The density of states near the Fermi level of Ta2NbCN2 (Amm2) should come to 1.02 states/eV per atom (tolerance 0.03 states/eV per atom). The thickness of a film with (010) faces is varied, and each setting is calculated with PBE in Quantum ESPRESSO. Calculations are limited to 4.6, 9.2, 13.8 and 18.5 Å.

Starting at 18.5 Å, the calculation gives 0.38 states/eV per atom. With the first run at the end of the range and the result too low, the search can only go one way. 9.2 Å comes next and gives 0.49 states/eV per atom. Right direction, too short a step. The next run at 4.6 Å gives 1.01 states/eV per atom. This meets the target of 1.02 states/eV per atom. Search ends.